# NiPd (R-3m): density of states near the Fermi level as controlled by share of Pd replaced by Cd

Using PBE in the unnamed code, the share of Pd replaced by Cd was adjusted from run to run to bring the density of states near the Fermi level of NiPd (R-3m) to 1.315 states/eV per atom, within 0.004 states/eV per atom. The available settings are limited to 0, 5.56, 12.5 and 25 %.

Starting at 5.56 %, the value obtained is 1.400 states/eV per atom. Too high so far. To establish the direction, a second point is taken at 12.5 %, which yields 1.327 states/eV per atom.

That moved towards the target without reaching it. Going further, to 25 %, yields 1.316 states/eV per atom. The value is accepted, being within the tolerance, and the search ends.

All of the runs described above are given in the following table, in the order in which they were made.

```
share replaced (%)  DOS within 0.4 eV of the Fermi level (states/eV per atom)
5.56                                                                    1.400
12.5                                                                    1.327
25                                                                      1.316
```